For IrSe2 (CdI2 type), I searched for the biaxial strain in the (0001) plane that brings the mean nearest-neighbour distance to 2.490 Å ± 0.001 Å. All runs used PBE+D3(BJ) in VASP 6.6.1. I can only run calculations at the following settings: -1.2, 0, +1.2 and +2.4 %.

Starting point: -1.2 %, result 2.483 Å. At this point the result is too low. I know that stretching a crystal usually moves its atoms apart, so the next setting to try is +1.2 %. It gave 2.499 Å.

A straight line through the last two runs reaches the target at about -0.1 %. The nearest available setting is 0 %, which gave 2.491 Å. The result lies within the tolerance of the target, so no further runs are needed.